Among 14 crystals that contain boron, we search for one with an effective electron mass of 1.015 mₑ, within 0.030 mₑ. Candidates are calculated one at a time with PBE+D3(BJ) in GPAW. From earlier calculations, the candidates have the following band gaps.

| candidate | structure | band gap (eV) |
|---|---|---|
| CaB2I8 | P-3m1 | 1.3 |
| GaB3P2N2 | Pmm2 | 0.3 |
| B2PN | Cmm2 | 0.6 |
| ScAlB10N12 | Imm2 | 3.0 |
| AlBBiAs | R3m | 0.3 |
| ScB5N6 | P-62m | 2.4 |
| InB7N8 | Amm2 | 0.4 |
| Al2BAs2P | Imm2 | 0.5 |
| AlB7N8 | Amm2 | 2.2 |
| NaBF4 | Cmcm | 8.0 |
| RbBH8O7 | P-1 | 3.9 |
| InB5N6 | P-62m | 3.1 |
| AlB2Sb2As | P3m1 | 0.6 |
| BN | zinc blende | 4.5 |

For crystals that contain boron, earlier results show band gaps and effective electron masses rising together in most cases, and the choice of candidates follows this.

B2PN comes first and gives 0.424 mₑ. This is too low, so a crystal with a larger band gap is next: InB5N6, at 3.1 eV. It gives 0.996 mₑ. This crystal satisfies the target within tolerance and is the one sought.